A crystal of the required density among crystals that contain manganese

The target was a density of 4.79 g/cm³, with a tolerance of 0.06 g/cm³, and the candidates were 14 crystals that contain manganese. Each run used rigid-ion Morse in LAMMPS and covered a single candidate. The known mean atomic mass of each candidate is given below.

| candidate | mean atomic mass (u) |
|---|---|
| ZrMn2SnO6 (R3) | 42 |
| Sr2MnO3 (C2/c) | 46 |
| MgMnO2 (R-3m) | 28 |
| MgMnO2 (C2/m) | 28 |
| MnGeO3 (R-3) | 35 |
| BaMgMnO3 (Imm2) | 44 |
| MgTi2MnO6 (R3) | 27 |
| TiMnO3 (Imma) | 30 |
| Ti2MnZnO6 (R3) | 31 |
| Mg3MnO4 (Pm-3m) | 24 |
| ZrMnO3 (R-3) | 39 |
| CaMnO2 (Pmmm) | 32 |
| MnZn5O6 (Cm) | 40 |
| MnNiO2 (P4/mmm) | 36 |

Earlier data on crystals that contain manganese showed a higher mean atomic mass mostly paired with a higher density. The next candidate was chosen with this in mind. The search started with MgMnO2 (C2/m). Its density was 4.52 g/cm³. Since the value was below the target, the search moved to a higher mean atomic mass with Ti2MnZnO6, at 31 u, which gave 4.81 g/cm³. The value was close enough to 4.79 g/cm³, and the search stopped with this crystal.